Runs with r2SCAN+D4 in the unnamed plane-wave code are used to determine the share of Al replaced by In at which AlN (wurtzite) has a mean nearest-neighbour distance of 1.9566 Å, within 0.0100 Å. Runs can be carried out at 0, 25, 50, 75 and 100 %, and nowhere in between.

A first run at 100 % yields 2.1555 Å.

With the first result too high at an end of the range, only one side of the settings was left to try. Setting 50 % came next and yielded 1.9530 Å.

The result is within the tolerance, and no further runs are needed.

An interpolation between the runs puts the point of exactly 1.9566 Å at roughly 50.9 %.